Aim of this series: the biaxial strain in the (001) plane giving Al3In2As5 (C2) an in-plane stress of -2.194 GPa within 0.200 GPa, found from runs with PBE in the unnamed plane-wave code. Runs were possible only at -2, -1, +1 and +2 %.

The series began at +2 %, with a result of 2.059 GPa. Result too high. Because more stretching needs more tensile stress, the search moved to -1 %, which returned -1.108 GPa. A straight line through the last two runs reached the target at about -2.0 %. The nearest available setting was -2 %, which gave -2.264 GPa. This result was close enough to the target of -2.194 GPa, within the tolerance, and the search was finished.